At which pressure does the lattice parameter c of La2SO2 (P-3m1) come to 6.7844 Å, within 0.0200 Å? Calculations with PBEsol in VASP answer this. Runs are possible at 0, 4, 8 and 16 GPa only.

The first run, at 0 GPa, gives 6.8715 Å.
The value so far is too high. Since pressure usually shortens the lattice parameters, the search moves to 8 GPa, which gives 6.7027 Å.
A straight line through the two latest results meets the target near 4.1 GPa. The closest available setting is 4 GPa, which gives 6.7825 Å.
With this result inside the tolerance, the search concludes after three runs.